We looked for the biaxial strain in the (0001) plane at which the mean nearest-neighbour distance of AlGa2InO6 (R3) comes to 1.9210 Å, give or take 0.0020 Å. All runs were done with PBEsol in VASP. The available runs cover -4.5, -3, -1.5 and 0 %, and nothing in between or beyond.

At 0 %, the first result is 1.9365 Å.

The value so far is too high. Since stretching a crystal usually moves its atoms apart, the next setting to try is -1.5 %, which gives 1.9212 Å.

That counts as a match for the target, and the search ends here after two runs.